This section looks for a crystal among 10 sheets that contain germanium whose ionisation energy is 5.513 eV, within 0.070 eV. Candidates are calculated one after another with HSE06@PBE in GPAW. These calculations start from structures that had already been relaxed with rev-vdW-DF2. The table below lists the band gap of each candidate, taken from earlier calculations.

```
candidate            form  band gap (eV)
GeBiSbTe4        2 layers           0.78
GeSnSb4Te8   single layer           0.87
GePbS3           2 layers           2.71
TlGeF3       single layer           5.49
GeBi2Te4     single layer           1.40
GeSnPCl      single layer           1.55
Ge6Sn2Se5S3  single layer           1.52
Ge4TeSe3         2 layers           0.97
Ge4Se3S      single layer           1.67
GeSnO2       single layer           2.56
```

Guided by earlier results for sheets that contain germanium, the search assumes that a larger band gap mostly means a higher ionisation energy.

Starting with Ge4Se3S, the calculation gives 4.758 eV. That is too low, so a crystal with a larger band gap comes next: GePbS3, with 2.71 eV. It gives 6.420 eV. A linear estimate from the last two results gives a band gap of about 2.14 eV. With 2.56 eV, GeSnO2 is the closest of the remaining crystals, and it yields 6.235 eV. The search closes here with no crystal found, after three runs. Expected range for band gap, from the results and the search rule: 1.67 eV to 2.56 eV. No candidate that is still untried lies within it. Closest result: 6.235 eV, for GeSnO2.